Among 10 crystals of space group Cm, one with a band gap of 0.56 eV within 0.08 eV is sought. Candidates are calculated one after another using r2SCAN in GPAW 26.7.0. Before these calculations, the structures had been relaxed using PBE.

The table below lists the candidates together with their known mean atomic mass.

```
candidate   mean atomic mass (u)
Al4AsP3                       34
ScAl2Ga2N5                    31
AlGa2InP4                     51
Nb6AsP5                       66
Si4Ge5Sn                      59
Ga4SbAsP2                     67
Al2GaP3                       36
SiGe3Sn2                      81
B4SbAsP2                      38
Al4SbAsP2                     46
```

Earlier results for crystals of space group Cm show that those with a higher mean atomic mass mostly have a smaller band gap. This trend guides the choice of candidates.

The initial calculation, for AlGa2InP4, yields 1.58 eV. A result above the target calls for a crystal with a higher mean atomic mass. The next candidate, Ga4SbAsP2 (67 u), gives 0.25 eV. The last two results, taken on a straight line, point to a mean atomic mass of about 63 u. The closest remaining crystal, Nb6AsP5 with 66 u, gives 0.00 eV. Contrary to the guide, the result for Nb6AsP5 lies further from the target. The mean atomic mass alone does not decide the outcome, so the search proceeds. Since the result is too low, Si4Ge5Sn is chosen next for its lower mean atomic mass (59 u). Its calculation yields 0.54 eV. The result matches the target of 0.56 eV within the tolerance, so this is the crystal that was looked for.